At what strain along [0001] under uniaxial stress does the transverse strain of Sc2O3 (R-3c) come to 0.5 %, within a tolerance of 0.1 %? This is settled by calculations at the PBEsol level in VASP 6.6.1. Calculations are, however, available only at -2, -1, +1 and +2 %, so the answer must be drawn from these settings alone.

Starting at +1 %, one obtains -0.3 %. Because a crystal that is stretched in one direction usually shrinks across it, a value that is too low indicates which side of the range to explore. The next run, at -1 %, yields 0.2 %. A linear estimate from the last two points places the target near -2.2 %, so the next run is at -2 %, the closest setting available. It gives 0.5 %. As this is within the tolerance of the target, the search is complete, having required three runs in all.

All the runs discussed in this section are collected below, in order of execution.

```
strain (%)  transverse strain (%)
1                            -0.3
-1                            0.2
-2                            0.5
```